Selection by formation energy from crystals that contain aluminium

The task in this entry is to find, among 11 crystals that contain aluminium, one whose formation energy is -0.111 eV/atom within 0.020 eV/atom. Each candidate is calculated separately with PET-MAD-S 1.6 in UPET 0.3.1. The following table collects the mean nearest-neighbour distances of the candidates, taken from earlier calculations.

```
candidate	mean nearest-neighbour distance (Å)
Ti2AlRu (P3m1)	2.61
AlPb3 (Cu3Au type)	3.44
Nb6AlPb (Pm-3)	2.64
Al2In4SbAs5 (Cm)	2.56
AlW2N (P6_3/mmc)	2.32
AlIn4Sb2As3 (C2)	2.60
AlGaInAs2P (Pm)	2.44
Li2ZnAl (Heusler)	2.67
AlIn4As3N2 (C2)	2.22
Al3Ga2Sb5 (C2)	2.67
Al2CuAgS4 (I-4)	2.30
```

Earlier results for crystals that contain aluminium show that those with a larger mean nearest-neighbour distance mostly have a higher formation energy, and I use this to guide the choice. For Ti2AlRu, the first candidate, the result is -0.241 eV/atom. Too low. I therefore pick Li2ZnAl, whose mean nearest-neighbour distance is larger at 2.67 Å, and obtain -0.104 eV/atom. This is the crystal I was looking for.